Search over pressure for a chosen minimum direct gap in ScAuCl4 (C2/m)

The minimum direct gap of ScAuCl4 (C2/m) is to be brought to 2.894 eV (tolerance 0.030 eV) by varying the pressure. Each run uses GLLB-SC in GPAW. Geometries come from an earlier relaxation with PBE+D3(BJ). Settings that can be run are limited to 0, 1.5, 3 and 6 GPa.

Run 1, at 0 GPa, gives 3.178 eV. The starting setting was the end of the available range, and its value was too high. The search can move in one direction only. Next: 1.5 GPa, giving 2.971 eV.

Same direction, further: run at 3 GPa, giving 2.844 eV. Between 1.5 GPa and 3 GPa there is no further setting, and the target 2.894 eV lies between their results without either being within tolerance. Nearest result: 2.844 eV, from 3 GPa. Estimated crossing by straight line: about 2.4 GPa.

For reference, the full sequence of runs is tabulated below.

\begin{tabular}{lr}
\hline
pressure (GPa) & minimum direct gap (eV) \\
\hline
0 & 3.178 \\
1.5 & 2.971 \\
3 & 2.844 \\
\hline
\end{tabular}